Which of 10 crystals of space group R3m has a mean nearest-neighbour distance of 2.3876 Å, to within 0.0400 Å? To answer this, the mean nearest-neighbour distance is calculated with MACE-MPA-0+D3(BJ) in MACE for one candidate at a time. Each candidate is listed below with its mean atomic mass, which does not need to be calculated.

```
candidate   mean atomic mass (u)
Al2Ga3As4P                    59
NaCNO                         16
In4P3N                        71
GaTlTeSe                     120
ScInN2                        47
Mg5Zn3O8                      28
SiGeSn2O8                     39
In5Sb2AsP2                    95
Al5Sb2As3                     60
Al2TeSe                       65
```

Earlier results for crystals of space group R3m show that those with a higher mean atomic mass mostly have a larger mean nearest-neighbour distance, and this guides the choice of candidates.

The first candidate is NaCNO, for which the mean nearest-neighbour distance comes out as 1.5149 Å.

This result is too low, so a crystal with a higher mean atomic mass is taken next: In4P3N, with a mean atomic mass of 71 u. It gives 2.4047 Å.

With this value, the crystal meets the target of 2.3876 Å and the search is complete after two runs.